# Finding the pressure that gives InSiPb (P6_3/mmc) the wanted lattice parameter a

Question: at which pressure does InSiPb (P6_3/mmc) reach a lattice parameter a of 5.112 Å, to within 0.002 Å? The answer comes from SCAN calculations run in VASP. The available runs cover 0, 0.5, 1 and 1.5 GPa, and nothing in between or beyond.

The first run, at 0 GPa, gives 5.157 Å. The value so far is too high. Since pressure usually shortens the lattice parameters, the next setting to try is 1 GPa, which gives 5.126 Å.

Drawing a straight line through the last two results puts the target near 1.45 GPa. The nearest setting we can use is 1.5 GPa, with a result of 5.113 Å. This lands within the tolerance around the target of 5.112 Å, so no further runs are needed.